Task: find which of 11 crystals of space group R3m has a band gap of 1.010 eV, within 0.100 eV. Band gap calculated one candidate at a time with SCAN in VASP. Earlier calculations give the following formation energy for the candidates.

| candidate | formation energy (eV/atom) |
|---|---|
| SnPbSeS | -0.4680 |
| NaCNO | -1.0896 |
| Al5Sb2P3 | -0.4426 |
| HfVWC2 | -0.4629 |
| TaVWC2 | -0.3662 |
| MgGeN2 | -0.5288 |
| TiCrC | -0.3698 |
| AlInP2 | -0.5126 |
| Si3Sn2Pb3 | 0.3329 |
| AlSbP2 | -0.1008 |
| NaPCO | -0.5903 |

The choice of candidates relies on earlier results for crystals of space group R3m, in which a higher formation energy has mostly come with a smaller band gap.

Start with NaCNO: 4.951 eV. Above target, so higher formation energy next: TaVWC2, formation energy -0.3662 eV/atom, gives 0.000 eV. A line through the last two points gives formation energy near -0.5138 eV/atom. AlInP2, at -0.5126 eV/atom, is nearest. Result 1.654 eV. Linear estimate puts the formation energy at about -0.4556 eV/atom, so HfVWC2 (-0.4629 eV/atom) is next. It gives 0.000 eV. Below target, so lower formation energy next: SnPbSeS, formation energy -0.4680 eV/atom, gives 0.454 eV. Search closed without a match. From the results so far and the rule guiding the search, the wanted crystal should have a formation energy between -0.5126 eV/atom and -0.4680 eV/atom. None of the untried candidates falls in that range. Closest result: SnPbSeS, at 0.454 eV. Stopped after five runs.